We wanted to find the biaxial strain in the (0001) plane at which the minimum direct gap of GaInO3 (R-3) came to 1.87 eV, within 0.01 eV, and answered this with PBEsol calculations in Quantum ESPRESSO. Only -1.6, -0.8, 0, +0.8 and +1.6 % were open to calculation, so the answer had to be chosen from among these values.

We began at 0 % and obtained 1.92 eV. The value was too high. Since one run could not tell us the direction, we tried -1.6 % next and obtained 1.98 eV. According to a straight line through the two latest points, the target lay near +1.33 %. A run at +1.6 %, as close to this as possible, gave 1.80 eV. Since the results at 0 % and +1.6 % bracketed the target, we tried +0.8 %, which lies between them, and obtained 1.87 eV. The value was within the tolerance of the target, which ended the search.